We want the pressure at which Ce2YScO6 (P3m1) has a density of 6.402 g/cm³, to within 0.020 g/cm³, and we find it with CHGNet 0.3.0 calculations in the chgnet package. Runs are possible at 0, 2, 4, 6 and 8 GPa, and at no other settings.

At 6 GPa, the first calculation comes out at 6.329 g/cm³.

With the current value too low, we can use a simple physical fact. Pressure raises the density. Following this, the search moves to 8 GPa and obtains 6.412 g/cm³. That is within the tolerance, so the search ends here after two runs.